# Searching crystals that contain indium for a target band gap

Target: band gap of 0.163 eV ± 0.040 eV among 10 crystals that contain indium. Candidates are calculated one by one with r2SCAN in VASP. Before the calculations, each structure was relaxed using PBE. Each candidate's mean atomic mass is known in advance, as follows:

```
candidate,mean atomic mass (u)
Ba2VInO6 (P4/mmm),53.64
GaIn2As2P (P3m1),80.03
In2TeN (R-3m),92.81
Al2InP3 (Cmc2_1),43.62
AlInBAs2P (C222_1),55.57
InAg (C2/m),111.34
Al3Ga2InSb6 (C2),88.81
In2O (Pn-3m),81.88
Ga2InN3 (Cmc2_1),49.38
K2InAuI6 (P4/mmm),115.14
```

Earlier results for crystals that contain indium show that those with a higher mean atomic mass mostly have a smaller band gap. This guides the choice of the next candidate.

Run 1, AlInBAs2P: 0.766 eV.

Too high, so a crystal with a higher mean atomic mass is next: GaIn2As2P (mean atomic mass 80.03 u). It gives 0.157 eV.

This crystal is the one that was looked for, and the search ends.